**A crystal with a set transverse speed of sound among crystals that contain boron**

Search among 12 crystals that contain boron for a transverse speed of sound of 5.374 km/s within 0.100 km/s, calculating one candidate at a time with LDA in CP2K 2026.2. Mean atomic mass, already known, for each candidate:

```
candidate          mean atomic mass (u)
GaB2P3 (Imm2)                      30.7
AlBP2 (R3m)                        24.9
BAs (zinc blende)                  42.9
GaBP2 (R3m)                        35.6
GaBP2 (P-4m2)                      35.6
AlBAs2 (R3m)                       46.9
BP (wurtzite)                      20.9
B4Sb3As (P-43m)                    60.4
In4BAsP4 (Imm2)                    66.9
In3BAs2P2 (Pmm2)                   70.9
GaB2SbAs2 (P3m1)                   60.5
InBP2 (P-4m2)                      46.9
```

For crystals that contain boron, earlier results link a higher mean atomic mass mostly to a lower transverse speed of sound, which guides the next choice. First candidate: InBP2, transverse speed of sound 3.332 km/s. The result is too low, so AlBP2 follows, its mean atomic mass lower at 24.9 u. Result 5.341 km/s. That meets the target. The search ends with this crystal after two runs.